### Which of the crystals that contain oxygen has the density we want

I looked for a crystal with a density of 3.0 g/cm³, within 0.2 g/cm³, among 10 crystals that contain oxygen, working through them one at a time with RPBE in SIESTA.

I started from the known mean atomic mass of each candidate, listed in the table below.

```
candidate  structure  mean atomic mass (u)
YScO3             R3                  36.4
Mg2TiSiO6         R3                  22.1
Y2HfSiO7          Cm                  45.1
WO3        ReO3 type                  58.0
LaLuCl2O2       Imma                  69.5
Ta2O5           Cmmm                  63.1
SrTi2PbO6     P4/mmm                  48.7
ZrSi2O6           C2                  27.0
TiSiO4          P321                  23.3
ZnAl4CdO8      F-43m                  29.6
```

The choice was guided by earlier results for crystals that contain oxygen, where those with a higher mean atomic mass mostly also have a higher density.

My first choice was LaLuCl2O2, and its density turned out to be 6.0 g/cm³.

To bring the value down, the next candidate needed a lower mean atomic mass, so I took Y2HfSiO7 (45.1 u), which gave 4.9 g/cm³.

Being too high, the result pointed to a crystal with a lower mean atomic mass. That was ZrSi2O6, at 27.0 u, with a result of 2.7 g/cm³.

On a straight line through the previous two points the target falls at a mean atomic mass of about 29.5 u. Taking the nearest candidate left, ZnAl4CdO8 (29.6 u), gave 4.6 g/cm³.

After four runs, the search has come up empty. Going by the results so far and the rule we used to pick candidates, the crystal we want should have a mean atomic mass between 27.0 u and 29.6 u, but none of the untried candidates falls in that range. The closest we got was ZrSi2O6's, at 2.7 g/cm³.